# Search over pressure for a chosen minimum direct gap of ScInO3 (R3c)

Which pressure gives ScInO3 (R3c) a minimum direct gap of 2.911 eV, within 0.020 eV? Each run is a PBEsol calculation in FLEUR. Only the settings 0, 3, 6, 9 and 12 GPa are open for runs.

Run 1 at 6 GPa yields 3.010 eV. Above target. To find the direction, a second run at 9 GPa: 3.089 eV.

The last two points put the target near 2.2 GPa on a straight line. Run at 3 GPa, the nearest available, gives 2.923 eV. That lies close enough to the target of 2.911 eV, and the search stops here after three runs.